**Screening films with (10-10) faces for a wanted ionisation energy**

Goal: among 12 films with (10-10) faces, find one with an ionisation energy of 4.78 eV (tolerance 0.20 eV). Each candidate is calculated separately in GPAW 26.7.0 at the HSE06@PBE level. All calculations start from structures relaxed with PBE. From previous calculations, the band gap of each candidate is listed below.

| candidate | crystal structure | film | band gap (eV) |
|---|---|---|---|
| MgS(10-10) | P6_3mc | 3.5 Å | 2.1 |
| ZnTe(10-10) | wurtzite | 15.1 Å | 2.3 |
| HgTe(10-10) | P3_121 | 10.9 Å | 1.5 |
| HgSe(10-10) | P3_221 | 8.7 Å | 1.8 |
| Rb2SnF6(10-10) | P-3m1 | 16.1 Å | 7.6 |
| ZnO(10-10) | wurtzite | 8.5 Å | 2.6 |
| MgTe(10-10) | wurtzite | 16.0 Å | 3.2 |
| Na3Sb(10-10) | P6_3/mmc | 4.6 Å | 0.9 |
| MgZn3Cd2O6(10-10) | – | 10 Å, Cd at the surface | 2.6 |
| CaLiAs(10-10) | P-62m | 6.2 Å | 1.1 |
| MgZn5O6(10-10) | P31m | 9.9 Å | 3.2 |
| SiGe3(10-10) | P6_3mc | 10.4 Å, H-capped | 1.4 |

Guide for the choice: in earlier results for films with (10-10) faces, band gap and ionisation energy mostly rise together. Run 1 is ZnO(10-10). Result: 7.35 eV. To bring the value down, Na3Sb(10-10) is chosen (band gap 0.9 eV, smaller). Result: 3.16 eV. On a linear estimate, the required band gap is about 1.6 eV. The nearest remaining crystal, HgTe(10-10) with 1.5 eV, gives 5.52 eV. Linear estimate: target at a band gap near 1.3 eV. Of the remaining candidates, SiGe3(10-10) at 1.4 eV comes closest. Result: 4.78 eV. It meets the target of 4.78 eV. This is the crystal sought.